Target mean nearest-neighbour distance of ZrTiW3C5 (R3m): scan in pressure

This section finds the pressure giving ZrTiW3C5 (R3m) a mean nearest-neighbour distance of 2.1708 Å, within 0.0010 Å, using PBEsol calculations in Quantum ESPRESSO. Calculations are available only at 0, 3, 6 and 12 GPa.

At 0 GPa, the first calculation yields 2.1762 Å.

The current value is too high. Since pressure usually brings the atoms closer together, the next setting is 3 GPa, which gives 2.1702 Å.

This value meets the target within the tolerance, and the search is finished after two runs.